Among 10 germanium-doped crystals that contain selenium, we look for one with a substitution energy of 1.8 eV within 0.1 eV. The substitution energy is calculated for one candidate at a time with r2SCAN+rVV10 in the unnamed code. We list the change in volume per atom of the candidates in the table below. The values are taken from earlier calculations.

```
candidate   crystal structure                      defect  change in volume (%)
Al4TeSeS2                P3m1  Ge-doped, cell of 32 atoms                −1.138
HgSe                   P3_221  Ge-doped, cell of 24 atoms                −1.837
MgSe              zinc blende  Ge-doped, cell of 54 atoms                 0.716
Ga2In2Se3S               P3m1  Ge-doped, cell of 32 atoms                 0.555
Sb2TeSe2                  R3m  Ge-doped, cell of 35 atoms                −1.450
InSe                      R3m  Ge-doped, cell of 28 atoms                −0.524
AlGa7Se5S3               P3m1  Ge-doped, cell of 48 atoms                 0.384
Bi3SbTe5Se                 Cm  Ge-doped, cell of 40 atoms                −1.269
ZnSe                 wurtzite  Ge-doped, cell of 36 atoms                 1.865
Sb2Te2Se                 R-3m  Ge-doped, cell of 35 atoms                −1.402
```

For germanium-doped crystals that contain selenium, earlier results link the change in volume per atom to the substitution energy. Those with a larger change in volume per atom mostly have a higher substitution energy. The search makes use of this trend. The search starts with Ge-doped Al4TeSeS2, which gives 1.3 eV. Since the value is too low, Ge-doped InSe is taken next for its larger change in volume per atom of −0.524 %. The result is 1.8 eV. This value is within the tolerance. The search ends with this crystal, after two runs.